### Determination of the biaxial strain in the (001) plane that sets the volume per atom of Al2NiRu (P4/mmm)

The task is to find the biaxial strain in the (001) plane at which the volume per atom of Al2NiRu (P4/mmm) reaches 12.39 Å³, within 0.02 Å³. This is determined by calculations with PBEsol in SIESTA 5.4.2. Settings other than -1.6, -0.8, 0, +0.8 and +1.6 % cannot be run.

A first calculation at 0 % yields 12.62 Å³. Stretching a crystal usually gives it more volume, and the value so far is too high. The next run accordingly uses −1.6 % and yields 12.38 Å³. The result is within the tolerance, so no further runs are needed. Total: two runs.